We look for a crystal among 10 crystals with the Heusler structure with a minimum optical phonon frequency of 107.2 cm⁻¹, to within 2.0 cm⁻¹. Each run covers one candidate, with PET-OMat-S in UPET.

Earlier calculations have already provided the bulk modulus of every candidate:

| candidate | bulk modulus (GPa) |
|---|---|
| MnRh2Sn | 166.9 |
| TiGa2Ag | 87.7 |
| LiAgPd2 | 96.2 |
| LiCd2Ru | 86.5 |
| Al2NiRh | 170.6 |
| TiCo2Mo | 173.8 |
| AlOs2W | 275.6 |
| TaV2W | 200.5 |
| TiCo2Sn | 156.3 |
| Li2GdIn | 40.6 |

For crystals with the Heusler structure, earlier results link a higher bulk modulus mostly to a higher minimum optical phonon frequency. The next candidate is chosen accordingly.

1. We start with TiCo2Mo. Its minimum optical phonon frequency comes out as 166.7 cm⁻¹.
2. The result is above the target, so the next candidate has a lower bulk modulus. Li2GdIn, at 40.6 GPa, gives 99.9 cm⁻¹.
3. This is too low, so next is a crystal with a higher bulk modulus: LiCd2Ru, with 86.5 GPa. It gives 128.2 cm⁻¹.

With all three runs done, the search has not reached its target of 107.2 cm⁻¹. The bulk modulus sought should fall between 40.6 GPa and 86.5 GPa, as the results and the search rule indicate, but the untried candidates all lie outside that range. The closest value, 99.9 cm⁻¹, belongs to Li2GdIn.